## Looking through crystals that contain indium for a target mean nearest-neighbour distance

You wanted to know which of the 11 crystals that contain indium has a mean nearest-neighbour distance of 2.40 Å, within 0.02 Å. Since the mean nearest-neighbour distance has to be calculated for one candidate at a time, I ran them one after another with PET-OMAD-S+D3(BJ) in UPET. The mean atomic mass was known beforehand for all candidates, and I have listed it in the table below.

```json
[
  {"candidate": "Al2GaInSb4", "structure": "Cm", "mean atomic mass (u)": 91},
  {"candidate": "GaIn2Sb3", "structure": "Imm2", "mean atomic mass (u)": 111},
  {"candidate": "AlGaIn4As6", "structure": "P3m1", "mean atomic mass (u)": 84},
  {"candidate": "GaInSb2", "structure": "Ima2", "mean atomic mass (u)": 107},
  {"candidate": "Al2In4B2Sb3As5", "structure": "Amm2", "mean atomic mass (u)": 80},
  {"candidate": "YSc2InN4", "structure": "P4mm", "mean atomic mass (u)": 44},
  {"candidate": "Li2InRhO4", "structure": "P-3m1", "mean atomic mass (u)": 37},
  {"candidate": "NaInCd2Se4", "structure": "I-42m", "mean atomic mass (u)": 85},
  {"candidate": "AlInP2", "structure": "P-4m2", "mean atomic mass (u)": 51},
  {"candidate": "Al5Ga2In3As10", "structure": "Pm", "mean atomic mass (u)": 68},
  {"candidate": "Al3InP4", "structure": "Pmm2", "mean atomic mass (u)": 40}
]
```

Since earlier results for crystals that contain indium show that a higher mean atomic mass mostly comes with a larger mean nearest-neighbour distance, I let this guide the choice. The search began with NaInCd2Se4, at 2.60 Å. Being too high, the result pointed to a crystal with a lower mean atomic mass. That was AlInP2, at 51 u, with a result of 2.40 Å. That matches 2.40 Å, so this crystal is the one the search was after.